At which biaxial strain in the (0001) plane does the density of Sb (R-3m) come to 6.773 g/cm³, within 0.010 g/cm³? This is determined here with LDA calculations carried out in Quantum ESPRESSO 7.5. Only the settings -2.4, -1.2, 0, +1.2 and +2.4 % are available for the runs.

The first calculation, at -2.4 %, gives 7.065 g/cm³. So far the value is too high. Since stretching a crystal usually lowers its density, the next setting should lie on the side that corrects this, and -1.2 % was chosen. It gave 7.001 g/cm³. The last two runs define a straight line that crosses the target at about +3.1 %. Of the available settings, +2.4 % is closest, and it yields 6.777 g/cm³. The value now agrees with the target of 6.773 g/cm³ within the tolerance, and the search is complete after three runs.